Here is how I searched 10 crystals that contain germanium for a mean nearest-neighbour distance of 2.3718 Å, to within 0.0200 Å. Each candidate was calculated separately with PET-OMAD-S in UPET.

I already had the mean atomic mass for all of them:

| candidate | mean atomic mass (u) |
|---|---|
| TiPt3Si3Ge (Pm) | 99 |
| CdGeAs2 (Aem2) | 84 |
| Ge2Sn (antifluorite) | 88 |
| GePbTeSe (R3m) | 122 |
| ZrSiGe4N8 (R3m) | 37 |
| Ba4Mg2In2Si3Ge (Fmm2) | 82 |
| Si5Ge3 (Amm2) | 45 |
| La6GaIn8Ge (I4/m) | 118 |
| Cs2Ge2BrCl5 (Cmmm) | 67 |
| HfTi3Si6Ge2 (P2) | 53 |

The choice was guided by earlier results on crystals that contain germanium: those with a higher mean atomic mass mostly also have a larger mean nearest-neighbour distance.

First up was CdGeAs2, at 2.4644 Å. That was too high. I tried Ba4Mg2In2Si3Ge next, with a mean atomic mass of 82 u, which is lower, and found 2.9448 Å. The result for Ba4Mg2In2Si3Ge moved away from the target, against the rule of thumb, so the mean atomic mass clearly isn't all that counts. I carried on with the search. Because the result is too high, a candidate with a lower mean atomic mass followed, namely ZrSiGe4N8 with 37 u. The calculated value is 1.9315 Å. A straight line through the last two results puts the target at a mean atomic mass of about 57 u. Of the crystals left, HfTi3Si6Ge2 comes nearest (53 u), and it gave 2.5752 Å. Following a straight line through the last two results, the target lies at a mean atomic mass of about 48 u. The nearest crystal left is Si5Ge3 (45 u), and its result was 2.3729 Å. So this one fits, and I did not need to look further.